Searching crystals that contain magnesium for a target formation energy

Among 15 crystals that contain magnesium, one with a formation energy within 0.100 eV/atom of -0.808 eV/atom is sought. Calculations with RPBE in SIESTA are run for one candidate at a time.

From earlier calculations, the candidates have the following values of the mean nearest-neighbour distance.

\begin{tabular}{lr}
\hline
candidate & mean nearest-neighbour distance (Å) \\
\hline
MgSnN2 (P3m1) & 2.10 \\
MgSiN2 (P3m1) & 1.81 \\
Mg2CdSe3 (P-3m1) & 2.82 \\
MgCd3 (P-6m2) & 3.11 \\
Mg3In3Ge2 (Pm) & 2.94 \\
MgPb3 (P-6m2) & 3.38 \\
Mg2Zn3Cd2O7 (R3m) & 2.04 \\
MgZn4GaOs2 (R-3m) & 2.67 \\
Mg2SiO4 (spinel) & 1.81 \\
MgZnO2 (Pmc2\_1) & 2.02 \\
Mg2Cd (Cmcm) & 3.09 \\
Mg2Zn3Cd2Se7 (R3m) & 2.57 \\
Mg3ZnO4 (Cmmm) & 2.15 \\
MgSi3 (P-6m2) & 2.68 \\
Y6MgAg (P-6m2) & 3.42 \\
\hline
\end{tabular}

For crystals that contain magnesium, earlier results suggest that the formation energy is mostly higher where the mean nearest-neighbour distance is larger. Candidates are chosen with this in mind. For MgZn4GaOs2, the first candidate, the result is 0.196 eV/atom. Too high. The search turns to Mg3ZnO4, whose mean nearest-neighbour distance of 2.15 Å is smaller, and finds -2.397 eV/atom. By a linear estimate from the last two results, the target corresponds to a mean nearest-neighbour distance of about 2.47 Å. Among those left, Mg2Zn3Cd2Se7 is nearest with 2.57 Å. It gives -0.836 eV/atom. With this result, the search has found its crystal.